## Searching crystals of space group Pm for a target density

Using SevenNet-0 in SevenNet, we calculate the density of candidates from a set of 15 crystals of space group Pm, one at a time, until one lies within 0.30 g/cm³ of 10.97 g/cm³.

The following table gives the known mean atomic mass for each candidate.

| candidate | mean atomic mass (u) |
|---|---|
| HfSi2GeO8 | 36.27 |
| Sc2GaBN4 | 28.31 |
| MnPb3Te2Se2 | 136.21 |
| Ta3VMo2C6 | 71.48 |
| Pd4PtRuSi3 | 89.56 |
| Ni3PtSiGe3 | 77.14 |
| CoNi2PdSi2Ge2 | 60.52 |
| PdPt2RuGe4 | 111.02 |
| La2LuScO6 | 59.37 |
| Zn2CdCuO4 | 46.34 |
| TaNbBi2O8 | 68.32 |
| Ni3Pd2Ir3Si4 | 89.83 |
| AlGa3As3N | 59.37 |
| Ni8SiGe7 | 62.88 |
| MgZn4Hg3S8 | 71.50 |

Earlier results for crystals of space group Pm show that those with a higher mean atomic mass mostly have a higher density. We use this to guide the choice.

First we calculate Zn2CdCuO4 and get 5.79 g/cm³.

The value is below the target, so we go to a higher mean atomic mass. PdPt2RuGe4, with 111.02 u, gives 11.15 g/cm³.

PdPt2RuGe4 meets the target with 11.15 g/cm³, after two runs.